# Finding the strain along [0001] under uniaxial stress at which ScInN2 (R-3m) reaches a target density

Target: a density of 6.617 g/cm³ for ScInN2 (R-3m), within 0.004 g/cm³. Setting to vary: strain along [0001] under uniaxial stress. Each value is calculated with PBEsol in VASP. The available settings are -2.25, -1.5, -0.75 and 0 %. No other values can be run.

The first run is at 0 %. It gives 6.561 g/cm³.

The value so far is too low. Since stretching a crystal usually lowers its density, the next setting is -1.5 %. It gives 6.619 g/cm³.

That is close enough to 6.617 g/cm³. We stop here.